To find the share of As replaced by P at which AlInAs2 (P-4m2) has a volume per atom of 23.426 Å³ within 0.100 Å³, runs at several settings are calculated with PBEsol in VASP. Calculations are available only at 0, 25, 50, 75 and 100 %.

The search begins at 0 %, which gives 25.381 Å³.

The search began at the end of the range of settings, where the result came out too high. This leaves settings on one side only. With 25 % the calculation gives 24.688 Å³.

A straight line through the last two runs reaches the target at about 71 %. The nearest available setting is 75 %, which gives 23.371 Å³.

The target is reached within the tolerance, and the search finishes here.

The following table gives every run mentioned above, listed in the order they were made.

| share replaced (%) | volume per atom (Å³) |
|---|---|
| 0 | 25.381 |
| 25 | 24.688 |
| 75 | 23.371 |